At which share of P replaced by As does the lattice parameter a of MgGeP2 (I-42d) reach 5.859 Å, within 0.010 Å? Calculations with MACE-MPA-0 in MACE 0.3.16 answer this. The available settings are 0, 25, 50, 75 and 100 %. No others can be used.

The first run, at 75 %, gives 5.995 Å. This value is too high. With only one run, the direction is open. A second run at 100 % gives 6.048 Å. Drawing a straight line through the last two results gives about 11 %. The run at 0 %, the nearest setting, yields 5.786 Å. A straight line through the last two runs reaches the target at about 28 %. The nearest available setting is 25 %. It gives 5.865 Å. This is close enough to the target of 5.859 Å. The search stops here.